The following question is considered: at which biaxial strain in the (111) plane is a volume per atom of 12.698 Å³ obtained for V3Si (Pm-3n), within 0.020 Å³? It is answered by calculations with PBE in SIESTA. The settings open to calculation are restricted to -3, -2, -1 and 0 %.

A value of 13.123 Å³ results from the first run, at 0 %.
The value obtained so far is too high. Since stretching a crystal usually gives it more volume, the next run is made at -2 %, which gives 12.844 Å³.
If the last two runs are joined by a straight line, the target is reached at about -3.0 %. The nearest setting that can be used is -3 %, where the value is 12.697 Å³.
This is within the tolerance, and the search ends.